The search covers 14 crystals of space group R-3m and looks for an elastic constant C11 of 89.9 GPa within 20.0 GPa. Each candidate is calculated in turn with PET-MAD-S 1.6 in UPET 0.3.1. The volume per atom of every candidate is known from earlier calculations and is listed below.

| candidate | volume per atom (Å³) |
|---|---|
| RbYS2 | 27.438 |
| CsLaTe2 | 43.431 |
| NaInH4 | 11.197 |
| Si3Pb3N8 | 11.692 |
| ScInN2 | 11.904 |
| Al2CS | 11.932 |
| ZnGeN2 | 9.489 |
| Cd2NF | 14.373 |
| HfTaV4 | 15.622 |
| Ca4Li2ZnCd | 27.619 |
| La2CF | 19.782 |
| ScTiH4 | 8.043 |
| Hf2Mo3C5 | 11.065 |
| GaBiN2 | 12.779 |

Among crystals of space group R-3m, earlier results show that a larger volume per atom mostly goes with a lower elastic constant C11. This guides the choice of candidates.

The first candidate is HfTaV4, with an elastic constant C11 of 196.4 GPa. The result lies above the target, so the search moves to a larger volume per atom. La2CF, at 19.782 Å³, gives 141.0 GPa. Linear estimate: volume per atom of about 23.619 Å³. Nearest remaining candidate: RbYS2 (27.438 Å³), giving 91.5 GPa. This is the crystal being looked for. The search ends after three runs.